Search over biaxial strain in the (001) plane for a target Young's modulus in SiO2 (rutile)

This entry records the search for the biaxial strain in the (001) plane at which the Young's modulus of SiO2 (rutile) reaches 499 GPa, within 4 GPa. Each run is a PBEsol calculation performed in Quantum ESPRESSO 7.5. Calculations are available only at the following settings: 0, +0.8, +1.6 and +2.4 %.

The first run, at +0.8 %, gives 488 GPa.

As the result falls short of the target and the direction of change is not yet known, a further run follows at 0 %, giving 508 GPa.

The target of 499 GPa is not reached within the tolerance at any available setting. It falls between the values obtained at 0 % and +0.8 %, which are neighbours in the list of settings. The setting 0 % gives the nearest value, 508 GPa, and linear interpolation suggests about +0.36 % for the target.